# Locating a crystal with a given longitudinal speed of sound among crystals of two elements

For 9 crystals of two elements, a longitudinal speed of sound of 4.73 km/s is sought, within 0.05 km/s. One candidate at a time is calculated, using PET-OMAD-S in UPET 0.3.1. The mean nearest-neighbour distance of each candidate is known from earlier calculations. The values are listed below.

| candidate | structure | mean nearest-neighbour distance (Å) |
|---|---|---|
| Ag3Pt | Cu3Au type | 2.832 |
| TaRh | P4/mmm | 2.766 |
| YS | rock salt | 2.729 |
| KH | rock salt | 2.803 |
| CaCu5 | P6/mmm | 2.537 |
| BaSi2 | P4_332 | 2.739 |
| CsCl | CsCl type | 3.519 |
| BaSe | rock salt | 3.281 |
| Ta3Nb | P4/mmm | 2.840 |

Among crystals of two elements, a larger mean nearest-neighbour distance has mostly been found together with a lower longitudinal speed of sound. The choice of candidates is guided by this.

For YS, taken first, a longitudinal speed of sound of 5.52 km/s is found. The result is too high. A larger mean nearest-neighbour distance is therefore sought. Ta3Nb is chosen (2.840 Å), and it gives 3.64 km/s. The target is placed at a mean nearest-neighbour distance of about 2.776 Å by a straight line. The nearest candidate left is TaRh, with 2.766 Å. It gives 4.73 km/s. This is the crystal that was looked for, and the search ends.